## Search over biaxial strain in the (110) plane for a chosen volume per atom of MgC2 (rutile)

The question was at which biaxial strain in the (110) plane the volume per atom of MgC2 (rutile) would be 13.14 Å³, with a tolerance of 0.03 Å³. It was answered by runs with MACE-MPA-0 in MACE. At no setting other than -0.8, 0, +0.8 and +1.6 % was a run possible.

Starting at 0 %, the calculation returned 12.78 Å³. The result up to this point was too low. Because stretching a crystal usually gives it more volume, the setting was changed to +0.8 %. This gave 12.96 Å³.

From the last two runs, a linear estimate placed the target at roughly +1.60 %. The nearest setting available was +1.6 %, which gave 13.14 Å³. With this value inside the tolerance, the search was complete after three runs.